Adjusting biaxial strain in the (11-20) plane to reach a chosen mean nearest-neighbour distance in NbAu2 (P6/mmm)

Goal: a mean nearest-neighbour distance of 2.63 Å (tolerance 0.01 Å) for NbAu2 (P6/mmm), by adjusting the biaxial strain in the (11-20) plane. Method: PET-MAD-S 1.6 in UPET. In this setup, runs are possible only at -4.5, -3, -1.5 and 0 %.

I began with a run at 0 %, which gave 2.71 Å. So far the result is too high. It is known that stretching a crystal usually moves its atoms apart. On that basis I continued with −3 %, which gave 2.66 Å.

A straight line through the last two runs reaches the target at about −4.8 %. The nearest available setting is −4.5 %, which gave 2.63 Å. The result lies within the tolerance of the target, so no further runs are needed.